Adjusting the pressure to reach a set change in volume per atom in BiClO (P4/nmm)

We sought the pressure at which the change in volume per atom of BiClO (P4/nmm) reaches −5.6 % to within 0.3 %, using PBE+D3(BJ) calculations in GPAW. Runs are available at 2, 4, 6 and 8 GPa and at no other settings.

The search started at 2 GPa, where the value obtained was −3.3 %.
An extreme setting was used for the first run, and its value exceeded the target. The remaining candidates therefore all lay to one side of it. Moving to 4 GPa gave −5.7 %.
With this value inside the tolerance, the search was concluded.
An interpolation between the runs indicates that −5.6 % itself would be obtained at roughly 3.92 GPa.